I need the share of S replaced by Te at which GaS (single layer) has a band gap of 1.896 eV, with a tolerance of 0.070 eV. To find it I ran PBE+D3 calculations in CP2K 2026.2 at several settings. All structures used here had already been relaxed with PBE. Only the following settings can be run: 0, 16.7, 66.7, 83.3 and 100 %.

A first calculation at 66.7 % yields 1.703 eV. That is too low, and one run does not tell me which direction to go, so I tried 0 % next. It gives 2.277 eV. The results at 0 % and 66.7 % lie on either side of the target, so the next setting is 16.7 %. It yields 2.071 eV. The search ends without a match. Between the neighbouring settings 16.7 % and 66.7 % the result crosses 1.896 eV, but neither run is within tolerance. I record 16.7 % as the closest, with 2.071 eV, and estimate by straight-line interpolation that 1.896 eV would be reached at about 40 %.